For Nb2W2TeSe7 (Cm), the biaxial strain in the (100) plane giving a volume per atom of 20.43 Å³, to within 0.10 Å³, was sought through a series of calculations with PBE+D3(BJ) in VASP. Calculations could be carried out only at -3, -1.5, 0, +1.5 and +3 %.

A first calculation at +3 % yielded 22.06 Å³. The value so far was too high. Since stretching a crystal usually gives it more volume, the next run used +1.5 %, which gave 21.51 Å³. From the last two runs, a linear estimate placed the target at roughly -1.4 %. The nearest setting available was -1.5 %, which gave 20.46 Å³. The result lay within the tolerance around the target of 20.43 Å³, so no further run was made.

The runs described above are listed below in the order in which they were made.

```
strain (%)	volume per atom (Å³)
3	22.06
1.5	21.51
-1.5	20.46
```